At which pressure the elastic constant C11 of FeS2 (Pa-3) reaches 562.07 GPa, within 8.00 GPa, is determined below by a series of PBEsol calculations in VASP. The available runs are restricted to the settings 0, 5, 10, 15 and 20 GPa.

The first run, at 10 GPa, gives 540.46 GPa. As the value is too low and its dependence on the setting is not yet known, the next run is placed at 0 GPa. It gives 455.89 GPa.

The last step moved away from the target, so the next run is at 15 GPa, on the other side. It gives 579.53 GPa. The results for 10 GPa and 15 GPa enclose the target of 562.07 GPa, but both miss it by more than the tolerance, and no other setting lies between them. The best available result is 579.53 GPa, for 15 GPa. A linear estimate puts the target at about 12.8 GPa.

All calculations are collected in the following table, in order of execution.

```
pressure (GPa)  C11 (GPa)
10                 540.46
0                  455.89
15                 579.53
```